At what pressure does SiO2 (P4_12_12) arrive at a linear thermal expansion coefficient at 300 K of 13.9 ×10⁻⁶/K, give or take 0.9 ×10⁻⁶/K? The search below answers this with PBEsol calculations in VASP. Runs are available at 0, 1.5, 3 and 6 GPa and at no other settings.

A first calculation at 1.5 GPa yields 18.7 ×10⁻⁶/K. That is too high, but a single run does not reveal which way to go, so a second run follows at 0 GPa. It gives 28.3 ×10⁻⁶/K. Since the last step led in the wrong direction, the next calculation goes to the opposite side, at 3 GPa, and yields 13.9 ×10⁻⁶/K. That falls inside the tolerance, which brings the search to a close.